The task is to identify which of 12 crystals of four elements has a mean nearest-neighbour distance within 0.030 Å of 1.513 Å, calculating the mean nearest-neighbour distance with SevenNet-0 in SevenNet for one candidate at a time. The following table gives the known mean atomic mass of every candidate.

```
candidate	structure	mean atomic mass (u)
MgZnCd2Se4	R3m	78.8
GaIn2BN4	Pm	45.8
MgCd2Cu3P4	P-42m	56.4
RbKAl2Br8	Cmmm	68.1
GaBPN	P3m1	31.4
Lu2AlFeO6	I4/m	52.9
Sm2TiAlO6	R-3	47.2
ZrPbBi2O6	Pmm2	81.2
NbFeSn2O6	P4/mmm	48.2
RbNaH2O2	Pm	23.7
MnZnAl9W	P-6m2	45.6
Mg4HfTiO8	P222_1	32.3
```

For crystals of four elements, earlier results indicate that the mean nearest-neighbour distance is mostly larger where the mean atomic mass is higher. The choice of candidates follows this trend.

Candidate 1, ZrPbBi2O6, yields 2.160 Å. Too high. Next is NbFeSn2O6, whose mean atomic mass is lower at 48.2 u. Result: 2.129 Å. Above target, so the search moves to RbNaH2O2, with a lower mean atomic mass (23.7 u), and obtains 1.509 Å. This is the crystal the search was looking for.